# Searching crystals of space group P6_3/mmc for a target density

We seek, among 12 crystals of space group P6_3/mmc, a crystal whose density equals 4.0 g/cm³ to within 0.4 g/cm³, calculating the density of each candidate in turn with VASP 6.6.1 using PBEsol+D3(BJ).

The table below gives the mean atomic mass of each candidate, which is known beforehand.

| candidate | mean atomic mass (u) |
|---|---|
| Ni2Si | 48.49 |
| BN | 12.41 |
| Re | 186.21 |
| Ti2AlC | 33.68 |
| Mg | 24.30 |
| WSe2 | 113.93 |
| Al | 26.98 |
| Ag | 107.87 |
| Na3Bi | 69.49 |
| MoSe2 | 84.63 |
| Fe2Ge | 61.44 |
| TaS2 | 81.69 |

The choice of candidates was guided by earlier results for crystals of space group P6_3/mmc, in which a higher mean atomic mass is mostly accompanied by a higher density.

Beginning with Ni2Si, one obtains a density of 7.8 g/cm³.

The value lies above the target, which points to a candidate whose mean atomic mass is lower. For BN, with 12.41 u, the result is 2.4 g/cm³.

A straight line through the last two points indicates a mean atomic mass of about 23.10 u, and Mg, whose mean atomic mass of 24.30 u is the nearest among the rest, returns 1.9 g/cm³.

The value for Mg departs from the target rather than approaching it, a reminder that the mean atomic mass is not the only factor involved. Since the target is undershot, the next candidate is Ti2AlC, whose mean atomic mass is higher at 33.68 u, and it returns 4.2 g/cm³.

The crystal thus satisfies the requirement, and the search concluded after four runs.